Using GFN1-xTB in tblite 0.8.0, I look for the pressure at which TiN (rock salt) reaches a density of 5.73 g/cm³, within 0.01 g/cm³. I can run calculations only at the following settings: 0, 3, 6, 9 and 12 GPa.

At 0 GPa, the result is 5.59 g/cm³. So far the result is too low. Because pressure raises the density, the next run used 6 GPa. It gives 5.73 g/cm³. That is within the tolerance, so the search ends here.